Runs with PBE in VASP are used to find the strain along [110] under uniaxial stress at which NaAu2 (cubic Laves) reaches a density of 11.15 g/cm³. A deviation of up to 0.01 g/cm³ is accepted. The runs are limited to -1.5, -0.75, 0, +0.75 and +1.5 %.

We start at 0 %. The result is 11.08 g/cm³.

So far the result is too low. Since stretching a crystal usually lowers its density, the next run uses -1.5 %. The result is 11.15 g/cm³. This result meets the target. The search stops after two runs.